Finding the right strain along [111] under uniaxial stress for a chosen volume per atom in MnCoRhGe (F-43m)

The goal is a volume per atom of 12.855 Å³ for MnCoRhGe (F-43m), give or take 0.010 Å³. The question is what strain along [111] under uniaxial stress gets there. We use r2SCAN calculations in the unnamed plane-wave code to find out. Runs were possible at a fixed set of settings only. These were -2, -1, 0, +1 and +2 %.

The first run is at −2 %. It gives 12.673 Å³. The current value is too low. Here the physics helps, since stretching a crystal usually gives it more volume. The next setting is therefore −1 %. It gives 12.734 Å³. A linear estimate puts the target at roughly +1.0 %. We try +1 %, the nearest setting, and get 12.855 Å³. That meets the target of 12.855 Å³, so the search is over.

For reference, the table shows each run from the search above, in the order they were made.

<table>
<tr><th>strain (%)</th><th>volume per atom (Å³)</th></tr>
<tr><td>−2</td><td>12.673</td></tr>
<tr><td>−1</td><td>12.734</td></tr>
<tr><td>1</td><td>12.855</td></tr>
</table>